### Locating the strain along [0001] under uniaxial stress that sets the density of Al2Cu4Pt (R3m)

The aim was to find the strain along [0001] under uniaxial stress that brings the density of Al2Cu4Pt (R3m) to 9.11 g/cm³, within 0.01 g/cm³. The calculations used PBEsol in VASP 6.6.1. The accessible settings are restricted to -1.6, -0.8, 0, +0.8 and +1.6 %.

The first run, at +1.6 %, gave 9.01 g/cm³. So far the result is too low. It is known that stretching a crystal usually lowers its density. The search therefore moves to +0.8 %. There the value is 9.04 g/cm³.

A straight line through the last two runs reaches the target at about -1.07 %. The nearest available setting is -0.8 %, which gave 9.10 g/cm³. This lies within the tolerance of the target value. No further runs are needed.

The table that follows reports each run in the order of calculation.

| strain (%) | density (g/cm³) |
|---|---|
| 1.6 | 9.01 |
| 0.8 | 9.04 |
| -0.8 | 9.10 |